### Searching crystals of space group Pmmm for a target Debye temperature

This search targets a Debye temperature of 915.37 K (within 30.00 K) among 11 crystals of space group Pmmm. I calculate candidates one by one with PBEsol in VASP.

From earlier calculations, I have the following values of mean nearest-neighbour distance for the candidates.

| candidate | mean nearest-neighbour distance (Å) |
|---|---|
| HfTiB4 | 1.977 |
| LiLaCdSb2 | 2.988 |
| Sc3AlN4 | 2.157 |
| LiLaCdP2 | 2.624 |
| CsPbIBrCl | 3.150 |
| ZrTiSi2 | 2.696 |
| Al4NiPt2Ru | 2.558 |
| YScB4 | 2.073 |
| SrCaAsCl | 2.888 |
| MgScB4 | 2.011 |
| LiLaCdAs2 | 2.792 |

Earlier results for crystals of space group Pmmm show that those with a larger mean nearest-neighbour distance mostly have a lower Debye temperature. I use this trend to guide the choice of the next candidate.

For the first candidate, LiLaCdP2, the calculation gives 329.27 K.

The result falls short of the target. I therefore choose MgScB4, whose mean nearest-neighbour distance is smaller at 2.011 Å, and obtain 1099.91 K.

A straight line through the last two results puts the target at a mean nearest-neighbour distance of about 2.158 Å. Of the remaining candidates, Sc3AlN4 (2.157 Å) comes closest and gives 926.20 K.

This crystal is the one sought, as its value is close enough to 915.37 K to meet the tolerance.